The effective hole mass of Ce2HfO6 (P-3m1) should come to 1.88 mₑ, within 0.01 mₑ. I search over the strain along [0001] under uniaxial stress, with r2SCAN in VASP. I can only run the calculation at -3, -2, -1 and 0 %.

The first run, at -3 %, gives 1.75 mₑ.

I started at one end of the available settings and the value was too low. Every remaining setting lies on one side. With -1 % the value is 1.84 mₑ.

Drawing a straight line through the last two results, I expect the target at about -0.1 %. At 0 %, the nearest setting, the result is 1.89 mₑ.

That is within the tolerance, so I stop here.